## Finding the strain along [1-100] under uniaxial stress at which NbCo2 (P6_3/mmc) reaches a target mean nearest-neighbour distance

The aim is to find the strain along [1-100] under uniaxial stress at which NbCo2 (P6_3/mmc) has a mean nearest-neighbour distance of 2.466 Å, to within 0.001 Å. The runs use PBEsol in VASP 6.6.1. The choice is limited to 0, +0.8, +1.6 and +2.4 %. Settings in between can't be run.

At 0 %, the result is 2.473 Å. We started at the end of the range, and the result came out too high. That leaves settings on one side only. Next is +0.8 %, which gives 2.470 Å. A straight line through the last two runs reaches the target at about +1.87 %. The nearest available setting is +1.6 %, which gives 2.466 Å. Good enough. The search is finished.